## Biaxial strain in the (0001) plane needed for a given band gap in BeTe (wurtzite)

Goal: find the biaxial strain in the (0001) plane at which the band gap of BeTe (wurtzite) reaches 2.03 eV, within 0.01 eV. Calculations with WC in FLEUR MaX-R8.1. The crystal structures used here had been relaxed with PBEsol. The grid of settings is fixed at -2.25, -1.5, -0.75 and 0 %, so every run has to use one of these.

The first calculation, at 0 %, returns 2.11 eV. Too high on the first run, which already used an extreme setting. The search can only continue on the opposite side. −1.5 % gives 1.93 eV. Straight-line estimate: −0.67 %. Next run at −0.75 %, the nearest available, returns 2.03 eV. That meets the target of 2.03 eV within tolerance. Search closed after three runs.